**Dependence of the band gap of Na3SbSe4 (I-43m) on pressure**

Target: a band gap of 1.731 eV ± 0.020 eV for Na3SbSe4 (I-43m). Parameter varied: pressure. Method: G0W0@PBE, VASP. Geometries were taken from a prior relaxation with PBEsol. No setting other than 0, 1.5, 3, 4.5 and 6 GPa can be used in the runs.

An initial run at 0 GPa returns 2.037 eV. The first run used an end setting of the range and its result was too high, so only settings on one side remain. The next is 1.5 GPa, which gives 1.906 eV.

Drawing a straight line through the two latest results puts the target near 3.5 GPa, so the next run is at 3 GPa. It gives 1.815 eV. A straight line through the last two runs reaches the target at about 4.4 GPa. The nearest available setting is 4.5 GPa, which gives 1.745 eV. This is within the tolerance, and the search ends.